We look for the strain along [001] under uniaxial stress that gives Zn4SeS3 (Pm) a volume per atom of 21.115 Å³, within 0.010 Å³. Each run is a PET-OMat-S calculation in UPET. Only the settings -0.75, 0, +0.75 and +1.5 % can be used for the runs.

At 0 %, the first run gives 21.045 Å³.

So far the result is too low. We use a known fact here: stretching a crystal usually gives it more volume. This points to +1.5 %, which gives 21.183 Å³.

A linear estimate from the last two runs gives about +0.76 %. The nearest setting available is +0.75 %. There we get 21.112 Å³.

This is close enough to 21.115 Å³. We stop after three runs.